## Adjustment of the pressure for a chosen volume per atom of KNbO3 (R3m)

This section determines the pressure at which KNbO3 (R3m) has a volume per atom of 12.35 Å³, to within 0.02 Å³, using PBEsol calculations in the unnamed code. I could run the calculations only at the following settings: 0, 2, 4 and 6 GPa.

The first run, at 2 GPa, gave 12.66 Å³. It is known that pressure lowers the volume per atom. Because the current value was too high, this pointed to 6 GPa as the next setting, and the run there gave 12.36 Å³. The result meets the target of 12.35 Å³ within the tolerance, which ended the search after two runs.